We have 9 films that contain silicon and want one whose ionisation energy is 2.063 eV, give or take 0.100 eV. The ionisation energy is calculated with PBEsol in VASP, one candidate at a time. From previous calculations we know the mean nearest-neighbour distance for every candidate. Here they are:

```
candidate,crystal structure,film,mean nearest-neighbour distance (Å)
Sc2TiSiO7(010),Cm,13.0 Å,1.777
Sc2Si2O7(110),C2/m,10.2 Å,1.712
TiNiSi(110),half-Heusler,3.9 Å,2.261
SrAl2Si2(11-20),–,"8 Å, Sr at the surface",2.599
SiGeSn2O8(010),Cmm2,9.6 Å,1.838
NaSi2N3(110),Cmc2_1,14.3 Å,1.815
SrCaSi(001),Pnma,4.5 Å,2.944
Si2Te3O10(001),–,"9 Å, Si at the surface",1.724
HfSiC2(11-20),P3m1,10.1 Å,1.908
```

Previous calculations on films that contain silicon show a pattern: where the mean nearest-neighbour distance is larger, the ionisation energy is mostly lower. This steers our choice. First up is SiGeSn2O8(010), with an ionisation energy of 7.163 eV. The result is above the target, so the next pick has a larger mean nearest-neighbour distance. That is SrCaSi(001), with 2.944 Å, and it gives 2.109 eV. This crystal meets the target of 2.063 eV, which completes the search.